**Finding the biaxial strain in the (001) plane that gives Cd2HgTe3 (I-4m2) a chosen volume per atom**

What biaxial strain in the (001) plane brings the volume per atom of Cd2HgTe3 (I-4m2) to 33.66 Å³? We accept anything within 0.04 Å³ and find it with Stillinger-Weber calculations in LAMMPS 22 Jul 2025. The list of possible settings is short: -2.4, -1.6, -0.8 and 0 %. Nothing outside that list can be run.

At 0 %, our first calculation comes out at 33.89 Å³. The value so far is too high. We know that stretching a crystal usually gives it more volume, so the next setting should be on the side this points to. That is -1.6 %, and it gives 33.39 Å³. Putting a straight line through the last two results puts the target at roughly -0.74 %. The closest setting is -0.8 %, and there we get 33.64 Å³. Close enough, so no further runs are needed.